# Finding the pressure that gives Ti8C5 (R-3m) a chosen mean nearest-neighbour distance

We want the mean nearest-neighbour distance of Ti8C5 (R-3m) to come to 2.084 Å, give or take 0.002 Å, by changing the pressure. Each run is a calculation with PBE in VASP 6.6.1. Only the following settings are available for runs: 0, 4, 8, 12 and 16 GPa.

Starting at 0 GPa, we find 2.116 Å. Our current result is too high. We know that pressure usually brings the atoms closer together, and this tells us to move to 4 GPa. There the value is 2.105 Å. The linear estimate from the last two runs is about 11.6 GPa. The nearest setting we can use is 12 GPa, and it yields 2.085 Å. We have reached the target of 2.084 Å within the tolerance, which ends the search.

The runs discussed so far are summarised below, in the sequence in which they were performed.

| pressure (GPa) | mean nearest-neighbour distance (Å) |
|---|---|
| 0 | 2.116 |
| 4 | 2.105 |
| 12 | 2.085 |